The share of Ti replaced by Pb is varied until the density of states near the Fermi level of Ti2CN (Pmmn), calculated with PBEsol in the unnamed plane-wave code, lies within 0.005 states/eV per atom of 0.306 states/eV per atom. Calculations are available only at 0, 6.25, 12.5 and 25 %.

The first run, at 12.5 %, gives 0.355 states/eV per atom. This is too high, and one run does not show which way to go, so a second run follows at 0 %. It gives 0.292 states/eV per atom. With the target bracketed by 0 % and 12.5 %, the next run, at 6.25 %, gives 0.306 states/eV per atom. The result is within the tolerance, and no further run is needed.